Dependence of the maximum zone-centre phonon frequency without LO shift of TiPtGe (half-Heusler) on biaxial strain in the (111) plane

The question is at which biaxial strain in the (111) plane the maximum zone-centre phonon frequency without LO shift of TiPtGe (half-Heusler) reaches 248.00 cm⁻¹, within 0.30 cm⁻¹. Calculations with r2SCAN in the unnamed code answer it. Calculations are available only at -1, -0.5, 0, +0.5 and +1 %, so the answer must be chosen from these settings.

The first run, at -1 %, gives 256.45 cm⁻¹. The opening run, at the outermost setting, returned a value that is too high. The remaining candidates all lie on one side of it, so -0.5 % follows, with a result of 252.35 cm⁻¹. The last two points, joined by a straight line, meet the target at roughly +0.03 %. The closest available setting is 0 %, with a result of 248.12 cm⁻¹. The result is within the tolerance, which ends the search after three runs.